## A screen of crystals that contain aluminium for a chosen minimum direct gap

Among 12 crystals that contain aluminium, we searched for one with a minimum direct gap of 4.553 eV, within 0.100 eV, calculating the minimum direct gap with r2SCAN in the unnamed code for one candidate at a time. Values of the volume per atom from earlier calculations were available for all candidates and are given below.

| candidate | structure | volume per atom (Å³) |
|---|---|---|
| Ti2AlCuO6 | R3 | 9.8 |
| AlSbAsN | R3m | 20.5 |
| ScAl2N3 | P3m1 | 11.7 |
| Al2GaIn2Sb5 | R3m | 31.6 |
| La2AlBiO6 | Fm-3m | 13.7 |
| Al3BiO6 | R3 | 10.0 |
| Sc3Al2N5 | I4/mmm | 10.3 |
| AlB2Sb3 | C222_1 | 21.6 |
| Zn3Al2SnO8 | Cm | 10.7 |
| Al3InO6 | R3 | 9.4 |
| Al4SbAs3 | P-43m | 24.4 |
| Al2GaInSbAs3 | P1 | 25.7 |

The selection relied on a trend observed earlier for crystals that contain aluminium: where the volume per atom was larger, the minimum direct gap was mostly smaller.

The calculation for Sc3Al2N5, the first candidate, yielded 0.710 eV. The value lay below the target, and the search moved to a smaller volume per atom. The candidate Al3InO6, with a volume per atom of 9.4 Å³, gave 4.572 eV. This value fell within the tolerance, so the crystal was accepted and the search was concluded.